An ionisation energy of 8.10 eV, within 0.10 eV, is to be found among 12 sheets that contain molybdenum. Calculations with PBE+D3(BJ) in VASP are carried out for one candidate at a time. The band gap of each candidate is known from earlier calculations and is listed in the table below.

| candidate | form | band gap (eV) |
|---|---|---|
| Mo3Se2S4 | single layer | 1.69 |
| V2MoSiO10 | single layer | 1.94 |
| CdMoTeO6 | single layer | 3.27 |
| MoTe4Br | single layer | 1.03 |
| W4MoS10 | single layer | 1.85 |
| W2MoSe2S4 | single layer | 1.75 |
| WMo2Se6 | single layer | 1.56 |
| WMo2Se2S4 | single layer | 1.72 |
| Mo2SeS3 | single layer | 1.71 |
| WMoS4 | single layer | 1.79 |
| MoTeS | 4 layers | 0.00 |
| WMo3S8 | single layer | 1.79 |

The selection makes use of the observation, from earlier results for sheets that contain molybdenum, that a larger band gap is mostly accompanied by a higher ionisation energy. For the first candidate, W4MoS10, the calculation gives 5.70 eV. A crystal with a larger band gap is needed because the last value is too low. The choice falls on CdMoTeO6 (band gap 3.27 eV), which gives 8.06 eV. Since this value lies within the tolerance, the crystal is identified as the one that was sought, two runs having been made in all.